We search 11 crystals that contain arsenic for one with a maximum zone-centre phonon frequency without LO shift of 256.18 cm⁻¹, within 7.00 cm⁻¹. Each candidate is calculated separately with PBEsol in VASP. The table lists the bulk modulus of each candidate from earlier calculations.

```
candidate	bulk modulus (GPa)
Ga4As3P (P-43m)	73
AlIn5As6 (Cm)	57
Al3Ga3AsP5 (P3m1)	83
Ga4As3N (P-43m)	84
Al3Ga2As3P2 (Cm)	77
AuAsS (Pnma)	69
Al2GaIn2As5 (R3m)	64
RuSbAs (Pmn2_1)	148
Ga4InSb3As2 (I-4m2)	55
Ga3SbAs2 (Imm2)	61
Ga5InAs6 (P31m)	67
```

Among crystals that contain arsenic, bulk modulus and maximum zone-centre phonon frequency without LO shift mostly rise together: a higher bulk modulus tends to mean a higher maximum zone-centre phonon frequency without LO shift. This guides our choice. We calculate Ga4InSb3As2 first and get 242.62 cm⁻¹. The value is below the target. We move to a higher bulk modulus and try Ga3SbAs2 (61 GPa), which gives 260.51 cm⁻¹. That matches 256.18 cm⁻¹. The search ends after two runs.